## Setting the maximum atomic spin moment of CoRu7 (Im-3m) by variation of pressure

For CoRu7 (Im-3m), the pressure is sought at which the maximum atomic spin moment equals 1.446 μB to within 0.006 μB. The maximum atomic spin moment is calculated with PBEsol using VASP 6.6.1. The accessible settings are limited to 0, 2.5, 5, 7.5 and 10 GPa, and the answer is therefore confined to these values.

A first calculation was made at 0 GPa. It gave 1.527 μB.

Because the first run was made at the extreme setting and its result was too high, the search can proceed in one direction only. The run at 5 GPa followed and gave 1.469 μB.

A straight line through the last two runs reaches the target at about 7.0 GPa. The nearest available setting, 7.5 GPa, gave 1.442 μB.

This meets the target of 1.446 μB: at 7.5 GPa, the result is 1.442 μB. The search took three runs.